The task is to find the pressure for which the mean nearest-neighbour distance of BeSe (zinc blende) equals 2.2083 Å, allowing 0.0060 Å. Runs are done with GFN1-xTB in tblite 0.8.0. Only 0, 4, 8 and 12 GPa can be run, and nothing else is available.

Run 1, at 0 GPa, gives 2.2273 Å.

8 GPa next, because the value is too high and pressure usually brings the atoms closer together. Result: 2.1713 Å.

From a linear estimate the target lies at about 2.7 GPa. The run at 4 GPa, as near as is available, gives 2.1967 Å.

Between 0 GPa and 4 GPa there is no further setting, and the target of 2.2083 Å sits between them. Neither result is within tolerance. Nearest: 4 GPa, giving 2.1967 Å. Interpolating linearly gives about 2.5 GPa.